This part of the report searches for the pressure that gives HfSe2 (CdI2 type) a mean nearest-neighbour distance of 2.6459 Å, within 0.0010 Å, based on calculations with PBE+D3(BJ) in GPAW. Only the settings 0, 1, 2, 3 and 4 GPa were available for the runs.

The search begins at 0 GPa, where the result is 2.6690 Å. It is known that pressure usually brings the atoms closer together. As the current value was too high, this pointed towards 2 GPa, and that run returned 2.6548 Å. Drawing a straight line through the last two results, the target would be reached at about 3.3 GPa. The closest setting available is 3 GPa, and it gives 2.6484 Å. The last step went in the right direction but not far enough, so the next run was made further on at 4 GPa, which gives 2.6423 Å. Neither 3 GPa nor 4 GPa meets the tolerance, although the target of 2.6459 Å lies between their results and the two settings are neighbours. The closest result is 2.6484 Å, from 3 GPa. Drawing a straight line between both results gives about 3.4 GPa for the target.